For ZrTiPd2Si4 (Pm), find the biaxial strain in the (100) plane at which the strain normal to the plane comes to -1.12 % within 0.20 %. Each run is a calculation with PBEsol in GPAW 26.7.0. The setting must be one of -2, -1, +1 and +2 %, as no other runs are possible.

To begin, +2 % is tried, giving -2.29 %. The value so far is too low. Since a crystal that is stretched in a plane usually gets thinner across it, the next setting is -1 %, which gives 1.20 %. By a linear estimate from the last two runs, the target lies near +1.0 %. The closest setting available, +1 %, gives -1.15 %. That result is close enough to the target of -1.12 %, and the search stops after three runs.